# Finding the strain along [0001] under uniaxial stress at which TaNbCN (R-3m) reaches a given volume per atom

At which strain along [0001] under uniaxial stress does the volume per atom of TaNbCN (R-3m) reach 10.954 Å³, within 0.009 Å³? PBEsol calculations in VASP 6.6.1 answer this. Calculations are available only at the following settings: 0, +1.2, +2.4 and +3.6 %.

The run at 0 % comes first and gives 10.833 Å³.
The value so far is too low. Since stretching a crystal usually gives it more volume, the next run uses +2.4 %, which gives 10.948 Å³.
With this value inside the tolerance, the search is complete after two runs.